Finding a target density among crystals that contain platinum

In this part I wanted to find out which of 14 crystals that contain platinum has a density of 5.7 g/cm³, within 0.3 g/cm³. I calculated the density for one candidate at a time with PBE in GPAW 26.7.0.

The table below lists the mean atomic mass of each candidate, which was already known.

```
candidate       structure  mean atomic mass (u)
Fe5Pt3              Im-3m                108.06
NaPdPtSb             P3m1                111.56
PtIrSi       half-Heusler                138.46
Ti4Ni3PtSi4         P-43m                 56.25
AlCuPt               Ima2                 95.20
PtSb            NiAs type                158.42
MgPtO2               R-3m                 62.85
Al7Co4Pt             Pmmm                 51.64
Zn2GaPt             F-43m                 98.89
PtTe            NiAs type                161.34
MnFe6Pt            P4/mmm                 73.14
Co2NiPt            I4/mmm                 92.91
InTlPt       half-Heusler                171.43
BaPtSb              P-6m2                151.39
```

My choice was guided by a trend in earlier results for crystals that contain platinum: those with a higher mean atomic mass mostly also have a higher density.

The first candidate I calculated was Co2NiPt, and its density came out as 12.6 g/cm³. Since the result was above the target, I moved to a lower mean atomic mass and tried Al7Co4Pt (51.64 u), which gave 5.7 g/cm³. That meets the target of 5.7 g/cm³ within the tolerance, so this is the crystal I wanted, found after two runs.